The mean nearest-neighbour distance of Ba2Au3Sb3O8 (R32) should reach 2.302 Å, within 0.002 Å. The pressure needed for this is found from PW91 calculations in SIESTA 5.4.2. Calculations are available only at the following settings: 0, 2.5, 5 and 7.5 GPa.

A first run is made at 0 GPa. It gives 2.314 Å.
Because pressure usually brings the atoms closer together and the value so far is too high, 5 GPa is the setting to try next. It gives 2.289 Å.
A linear estimate from the last two runs points to about 2.4 GPa. The closest setting available is 2.5 GPa, which gives 2.301 Å.
This is within the tolerance, which ends the search after three runs.

The following table gives every run in order of execution.

| pressure (GPa) | mean nearest-neighbour distance (Å) |
|---|---|
| 0 | 2.314 |
| 5 | 2.289 |
| 2.5 | 2.301 |